Finding the thickness of a film with (110) faces at which Mg3ZnO4 (P4/mmm) reaches a chosen electron affinity

Our question concerns Mg3ZnO4 (P4/mmm): what thickness of a film with (110) faces brings its electron affinity to 2.446 eV, give or take 0.010 eV? To find out, we run PBE calculations in CP2K. Before these calculations, all structures were relaxed with a different method, PBEsol. Keep in mind that runs are available only at 4.2, 6.3, 8.5 and 10.6 Å, so the answer has to be one of these values.

We begin with a run at 6.3 Å, which gives 2.501 eV.

The value lies above the target. Since one run does not show the direction, we try 10.6 Å next, which gives 2.406 eV.

Since the results at 6.3 Å and 10.6 Å bracket the target, the next run is at 8.5 Å, in between, and gives 2.448 eV.

Since the value now falls within the tolerance, no further runs are needed, and the search finishes after three runs.